### How the strain along [001] under uniaxial stress changes the maximum zone-centre phonon frequency without LO shift of HfO2 (Pca2_1)

We want the maximum zone-centre phonon frequency without LO shift of HfO2 (Pca2_1) to equal 758.90 cm⁻¹, within 2.00 cm⁻¹. The setting we vary is the strain along [001] under uniaxial stress. Each run is an r2SCAN calculation in VASP 6.6.1. Keep in mind that only a few settings are available. They are -4.5, -3, -1.5 and 0 %.

At -4.5 %, the first calculation yields 763.42 cm⁻¹. The first run sat at one end of the range of settings, and its result came out too high. That leaves settings on one side only. The next run, at -1.5 %, gives 754.07 cm⁻¹. Draw a straight line through the last two runs. It reaches the target at about -3.0 %. The nearest available setting is -3 %, which gives 755.09 cm⁻¹. The search ends without a match. The target is 758.90 cm⁻¹. It lies between the results for -4.5 % and -3 %, which are neighbouring settings. Neither result is within the tolerance. -3 % comes closest, with 755.09 cm⁻¹. By linear interpolation, the target would be reached at about -3.7 %.